The question here is what biaxial strain in the (001) plane brings the density of Cr4AlCuS8 (F-43m) to 3.76 g/cm³, within 0.01 g/cm³. Runs with PBE in the unnamed plane-wave code are used to find it. The data set contains runs for -1.5, -0.75, 0, +0.75 and +1.5 %, and for no other settings.

At 0 %, the first calculation gives 3.73 g/cm³. The value so far is too low. Since stretching a crystal usually lowers its density, the next run uses -1.5 %, which gives 3.79 g/cm³. The last two runs define a straight line that meets the target at about -0.75 %. The nearest setting available is -0.75 %, where the calculation gives 3.76 g/cm³. This is within the tolerance, and the search ends after three runs.